Choosing biaxial strain in the (001) plane to set the band gap of GeO2 (rutile)

Question: what biaxial strain in the (001) plane gives GeO2 (rutile) a band gap of 1.679 eV, within 0.020 eV? The runs below use PBEsol as implemented in VASP. Available settings: -2, -1, 0, +1 and +2 %. Calculations at other settings are not possible.

My first run is at 0 %. It gives 1.466 eV.

This is too low. A single run does not tell me the direction, so I add a run at +1 % and get 1.377 eV.

Drawing a straight line through the last two results puts the target near -2.4 %. At -2 %, the nearest setting, I obtain 1.687 eV.

This meets the target within the tolerance, which ends the search after three runs.

All runs from this brief appear below in the order in which they were made.

| strain (%) | band gap (eV) |
|---|---|
| 0 | 1.466 |
| 1 | 1.377 |
| -2 | 1.687 |